Matching a wanted electron affinity within a set of films that contain oxygen

The task is to find a crystal with an electron affinity of 4.36 eV, within 0.20 eV. There are 14 films that contain oxygen to choose from. We calculate them one by one with LDA in GPAW 26.7.0. The atomic positions and cells had been relaxed with r2SCAN before these runs.

Below is the band gap of each candidate, as found in earlier calculations.

```
candidate     crystal structure    film  band gap (eV)
Na3BiO4(010)               P2/c  13.4 Å            1.0
LiBO2(010)               P2_1/c  10.9 Å            5.3
ZnO(110)            zinc blende   9.7 Å            1.1
SiGeO4(010)                Cmmm  12.3 Å            2.3
KClO3(11-20)                R3m  17.1 Å            5.2
CuBiSeO(100)             P4/nmm   7.8 Å            0.4
ZrSO(100)                P4/nmm   9.0 Å            1.6
MgO(11-20)             wurtzite   6.6 Å            3.0
SiO2(0001)               P3_221  10.9 Å            3.9
YPO4(110)              I4_1/amd  12.2 Å            4.7
BaTeO3(001)              P2_1/m  13.5 Å            2.7
SrSO3(010)               P2_1/m   5.3 Å            4.1
Bi2O3(010)               P2_1/c   8.1 Å            2.4
PbO2(010)                  Pbcn  11.9 Å            0.2
```

The band gap helps us here. In earlier results for films that contain oxygen, crystals with a larger band gap mostly had a smaller electron affinity.

First we calculate ZnO(110). Its electron affinity is 5.15 eV.

This lies above the target. So we move to a larger band gap. ZrSO(100) has 1.6 eV and gives 4.68 eV.

Linear estimate puts the band gap at about 1.9 eV, so SiGeO4(010) (2.3 eV) is next. It gives 5.68 eV.

Against the rule of thumb, SiGeO4(010) takes us away from the target. The band gap is not the only factor. The search continues. Since the value lies above the target, I choose a crystal with a larger band gap. This is SiO2(0001) (3.9 eV), which gives 4.44 eV.

This crystal meets the target of 4.36 eV. The search ends after four runs.